We require a crystal, from 11 crystals that contain silicon, whose minimum direct gap is 5.7 eV (tolerance 0.2 eV). Each candidate is calculated in turn with the unnamed plane-wave code at the HSE06 level. The crystal structures were relaxed beforehand with PBEsol.

Known values of mean atomic mass for the candidates are as follows.

| candidate | mean atomic mass (u) |
|---|---|
| Si7Ge (Cm) | 33.7 |
| ZrSiO4 (Cmmm) | 30.6 |
| Si5Ge3 (P-43m) | 44.8 |
| K2Ag2SiGeO6 (C2) | 40.9 |
| SiGe5N8 (Cc) | 35.9 |
| SiO2 (rutile) | 20.0 |
| HfSiO4 (Cmmm) | 45.1 |
| Si3CO8 (P3m1) | 18.7 |
| TiSi3O8 (P3m1) | 21.7 |
| ZnSiN2 (R3m) | 30.4 |
| Sr3TaAl3Si2O14 (P321) | 35.0 |

Among crystals that contain silicon, a higher mean atomic mass has generally gone with a smaller minimum direct gap in earlier results, and the search is steered accordingly.

SiO2 was calculated first and gives 7.5 eV.

The value exceeds the target. We therefore moved to ZnSiN2, whose mean atomic mass is higher at 30.4 u, and obtained 2.0 eV.

The straight line through the two latest results meets the target at a mean atomic mass of about 23.4 u. Among the remaining crystals TiSi3O8, with 21.7 u, is closest, and its result is 6.2 eV.

Search closed after three runs. On the results to date and the rule used to guide the search, the required crystal should have a mean atomic mass between 21.7 u and 30.4 u. None of the candidates not yet tried falls within that range. The nearest result was that of TiSi3O8, at 6.2 eV.